This search looks for the pressure that brings the mean nearest-neighbour distance of AlBiO3 (R3m) to 1.976 Å within 0.001 Å. All runs use PBE in SIESTA 5.4.2. The available settings are 0, 2.5, 5 and 7.5 GPa, and runs at settings in between are not possible.

The search begins at 2.5 GPa, which gives 1.980 Å. Our value at this stage is too high, and pressure usually brings the atoms closer together. The next setting is therefore 7.5 GPa, with a result of 1.972 Å. A straight line through the last two runs reaches the target at about 5.0 GPa. The nearest available setting is 5 GPa, which gives 1.976 Å. Being within the tolerance, this result concludes the search.